Among 9 crystals of space group P-3m1, the search is for a crystal with a band gap of 4.96 eV, within 0.20 eV, and the candidates are taken one by one and calculated with HSEsol using the unnamed plane-wave code. Before these calculations were carried out, the crystal structures had been relaxed with a different method, PBE. For all candidates the mean atomic mass is known in advance, as the following table shows.

\begin{tabular}{lr}
\hline
candidate & mean atomic mass (u) \\
\hline
AlGaCu2O4 & 36.0 \\
HfTiO4 & 48.4 \\
CdPb2Te2Se & 143.5 \\
SnPb2Te2Se & 144.5 \\
Li2BrCl & 32.3 \\
Cd2PbSe2S & 103.7 \\
Hg2PbSe2S & 133.1 \\
ScInCu2O4 & 43.9 \\
MgPb2Te2Se & 128.8 \\
\hline
\end{tabular}

Previous results for crystals of space group P-3m1 suggest an opposing trend: where the mean atomic mass is higher, the band gap is mostly smaller, and the search draws on this.

The search opens with Li2BrCl, for which the band gap comes to 6.05 eV. Since this is too high, a crystal with a higher mean atomic mass is taken next: HfTiO4, with a mean atomic mass of 48.4 u, which gives 5.02 eV. It follows that this is the crystal being looked for, found after two runs.